It was to be determined which of 12 crystals of two elements has a volume per atom of 11.024 Å³ within 0.800 Å³. Candidates were calculated one after the other using the unnamed code at the LDA+SOC level.

The mean atomic mass was available for every candidate in advance and is tabulated below.

```
candidate    structure  mean atomic mass (u)
CsCl         CsCl type                 84.18
GaSb              Immm                 95.74
ZnS           wurtzite                 48.72
MgTe          wurtzite                 75.95
GaN        zinc blende                 41.87
VPt             P4/mmm                123.01
LaS          rock salt                 85.48
CdS          rock salt                 72.23
LaBi         rock salt                173.94
ZnSe       zinc blende                 72.18
GaAs       zinc blende                 72.32
LaSe         rock salt                108.94
```

Since, for crystals of two elements, a higher mean atomic mass has mostly been accompanied by a larger volume per atom in earlier results, candidates are chosen with this in view.

ZnSe was calculated first, yielding a volume per atom of 21.572 Å³. The value exceeds the target. Accordingly, GaN, whose mean atomic mass is lower at 41.87 u, was calculated next and yielded 11.055 Å³. The target of 11.024 Å³ is thus met within the tolerance, and the search is concluded after two runs.